The target is an ionisation energy of 7.2 eV for ZnSnBr6 (single layer), within 0.1 eV, and the setting to be found is the share of Br replaced by I. All runs use HSE06@PBE in GPAW. Structural relaxation was done in advance with PBEsol, and these calculations start from the relaxed structures. Only the settings 0, 33.3, 66.7 and 100 % can be used for the calculations.

A first run at 0 % gives 7.9 eV. The starting setting sat at the edge of what is available, and the value it produced is too high. That leaves only settings on one side. Running 66.7 % next gives 6.9 eV. Drawing a straight line through the last two results gives about 47 % for the target. The closest setting that can be run is 33.3 %. It gives 7.3 eV. With this result inside the tolerance, the search for 7.2 eV is complete after three runs.